Which shear strain between [001] and [110] puts the maximum zone-centre phonon frequency without LO shift of RuSi (CsCl type) at 259.8 cm⁻¹, allowing 2.0 cm⁻¹ either way? Runs with PET-OMat-S in UPET 0.3.1 provide the answer. The calculations could be run only at 0, +1.2, +2.4 and +3.6 %.

A first run at 0 % returns 230.1 cm⁻¹.

Starting at one end of the range gave a value below the target. The search can now only go in one direction. It continues with +2.4 %. The result there is 259.9 cm⁻¹.

That is within the tolerance, so the search ends here.

Interpolating between the calculated points gives about +2.39 % for exactly 259.8 cm⁻¹.